Using LDA in SIESTA 5.4.2, we look for the strain along a shortest lattice vector under uniaxial stress that brings the band gap of GaInSe2 (single layer) to 1.63 eV, within 0.01 eV. Before any of this, the structures had been relaxed with a different method, PBEsol. We're limited here, because the only settings available for a run are 0, +0.8, +1.6 and +3.2 %.

We start at +3.2 %, which gives 1.44 eV.

An extreme setting was tried first, and its value is too low. The search therefore moves to the remaining side, starting with +0.8 %, which yields 1.63 eV. That is close enough, and with two runs made the search is finished.